Finding a target elastic constant C33 among crystals that contain sulfur

The question was which of 10 crystals that contain sulfur had an elastic constant C33 of 154.3 GPa, within 3.0 GPa. It was answered by PET-MAD-S 1.6 calculations in UPET 0.3.1, one candidate after another.

For each candidate, the volume per atom from earlier calculations is given here.

| candidate | structure | volume per atom (Å³) |
|---|---|---|
| BeAg2PbS4 | I-42m | 21.97 |
| MgZn4S5 | I-4m2 | 20.16 |
| Pb2SeS | R-3m | 28.13 |
| Cd2Sn2Se3S | R3m | 24.39 |
| TiAg4S4 | I-42m | 22.07 |
| MgZn4SeS4 | R3m | 20.81 |
| YCuS2 | I-42d | 23.06 |
| Ga2CS | R3m | 15.99 |
| GaCd2CuS4 | I-42m | 21.82 |
| Bi2SO2 | I4/mmm | 17.69 |

Among crystals that contain sulfur, a larger volume per atom mostly went with a lower elastic constant C33 in earlier results, and the search made use of this. The search started from MgZn4S5, which gave 97.7 GPa. Since the value was too low, Ga2CS was calculated next, as its volume per atom of 15.99 Å³ was smaller. The result was 154.0 GPa. This crystal met the target of 154.3 GPa and was therefore the one sought.